## Finding a crystal with a given band gap among crystals that contain aluminium

It was to be found which of 14 crystals that contain aluminium reaches a band gap of 1.6 eV, within 0.2 eV. For this, the candidates were calculated one at a time with HSE03, using VASP 6.6.1. Before these calculations, the structures were relaxed with PBEsol.

The mean atomic mass is already known for every candidate and is listed below:

| candidate | structure | mean atomic mass (u) |
|---|---|---|
| AlBSb2 | P3m1 | 70.33 |
| AlBiO3 | R3c | 56.79 |
| AlCuSn2O6 | Pmm2 | 42.39 |
| Al2Ga5As6P | R3m | 63.08 |
| GaAlN2 | P-4m2 | 31.18 |
| Al2InN3 | Immm | 35.13 |
| Sc5AlN6 | P2/m | 27.98 |
| AlInSbP | Pmm2 | 73.63 |
| AlMo3 | Fm-3m | 78.71 |
| ScAl2InN4 | P2/m | 33.72 |
| Al2PN | P-4m2 | 24.74 |
| ScAl2GaN4 | P3m1 | 28.08 |
| ScAl2N3 | P3m1 | 23.49 |
| AlIn2As3 | P-3m1 | 80.23 |

For crystals that contain aluminium, a higher mean atomic mass has been found in earlier results to go mostly with a smaller band gap. The choice was guided by this.

1. The first candidate taken was AlIn2As3, and its band gap came out as 0.0 eV.
2. Too low a result was obtained, and the next candidate, Al2Ga5As6P, was picked for its lower mean atomic mass of 63.08 u. Its result is 1.6 eV.

The tolerance is met, so this is the crystal that was being looked for.